Among 15 crystals of space group P3m1, one with an elastic constant C13 of 94.87 GPa is sought. The tolerance is 6.00 GPa. Calculations use PET-OMat-S in UPET and cover one candidate per run.

Earlier calculations give the mean nearest-neighbour distance for every candidate. The table lists them.

```
candidate,mean nearest-neighbour distance (Å)
Al3CoNiAg,2.496
InSbAsN,2.369
Zn3Te2S,2.517
TiTa2CrN4,1.964
Ga3InAs4,2.517
CoNi2Mo2Si4,2.355
Mg4ZnHgAs4,2.699
Nb2CoNi2Si4,2.374
Mg4SiSn3P8,2.421
In3Co3Ni2Pd4,2.601
HfCrCN,2.120
Co2NiSiGe,2.351
AlCoNi,2.487
MnCo6Ni5,2.459
NbWC,2.152
```

The choice of candidates relies on earlier results for crystals of space group P3m1. There, the elastic constant C13 mostly falls as the mean nearest-neighbour distance rises. Those with a larger mean nearest-neighbour distance mostly have a lower elastic constant C13.

The first calculation is for Mg4SiSn3P8. The result is 27.13 GPa. The result falls short. The search moves to a smaller mean nearest-neighbour distance. The candidate is NbWC, at 2.152 Å. The result is 173.30 GPa. A linear estimate from the last two results gives a mean nearest-neighbour distance of about 2.296 Å. The closest remaining candidate is Co2NiSiGe, with 2.351 Å. Its result is 95.26 GPa. The tolerance is met. This crystal is the result of the search.